The task is to find, among 11 crystals with the Heusler structure that contain lead, one whose minimum optical phonon frequency is 106.00 cm⁻¹, within 2.00 cm⁻¹. I calculate candidates one by one with PET-OMat-S in UPET.

From earlier calculations, the candidates have the following values of mean nearest-neighbour distance.

```
candidate	mean nearest-neighbour distance (Å)
Li2SnPb	3.04
Ni2RuPb	2.66
VCo2Pb	2.66
LiSnPb2	3.30
Ac2ZnPb	3.52
VNi2Pb	2.66
CoAg2Pb	2.92
ZnNi2Pb	2.68
VPd2Pb	2.84
Li2CdPb	2.97
CdCu2Pb	2.89
```

Earlier results for crystals with the Heusler structure that contain lead show that those with a larger mean nearest-neighbour distance mostly have a lower minimum optical phonon frequency, and I use that to guide the choice.

Ac2ZnPb goes first, at 67.79 cm⁻¹. Since the result lies below the target, I pick LiSnPb2, whose mean nearest-neighbour distance is smaller at 3.30 Å. It gives 56.44 cm⁻¹. LiSnPb2 goes the wrong way, contrary to the rule of thumb. The mean nearest-neighbour distance alone does not decide the result. Since the result lies below the target, I pick CoAg2Pb, whose mean nearest-neighbour distance is smaller at 2.92 Å. It gives 79.87 cm⁻¹. The value is too low. Next is ZnNi2Pb, with a smaller mean nearest-neighbour distance of 2.68 Å, and it gives 106.71 cm⁻¹. It falls within the tolerance, so this crystal is the one, found after four runs.